# Selecting from crystals that contain scandium by effective electron mass

The aim is to find, among 14 crystals that contain scandium, one with an effective electron mass of 1.23 mₑ, within 0.05 mₑ. Candidates are calculated one after another with PBE in Quantum ESPRESSO. Relaxation of the structures was done earlier, using PBEsol.

For each candidate, the band gap is already known from previous calculations. The table lists these values.

| candidate | structure | band gap (eV) |
|---|---|---|
| Sc3In2N5 | R-3m | 1.21 |
| Sc2AlN3 | C2/m | 0.40 |
| ScGaP2O8 | P-4 | 5.07 |
| Sc3TaO7 | C222_1 | 3.49 |
| LaScO3 | Pnma | 4.03 |
| Sc4AlGaN6 | Cm | 0.94 |
| LaScO3 | P2_1/m | 3.92 |
| ScGaIn2O6 | R3 | 2.43 |
| ScPb2SbO6 | P4/mmm | 2.27 |
| Sc3InN4 | R-3m | 0.67 |
| ScAlO3 | I4/mcm | 2.78 |
| Sc2O3 | R-3c | 4.28 |
| CuScO2 | P6_3/mmc | 2.34 |
| ScAlIn2O6 | R3 | 2.65 |

Previous results for crystals that contain scandium suggest a link: a larger band gap mostly comes with a larger effective electron mass. The choice of candidates follows this.

For a start, Sc3In2N5 is taken. Its effective electron mass is 0.63 mₑ. Too low. The search moves to a larger band gap and takes ScAlO3 (2.78 eV). Its result is 1.21 mₑ. This crystal meets the target, which ends the search after two runs.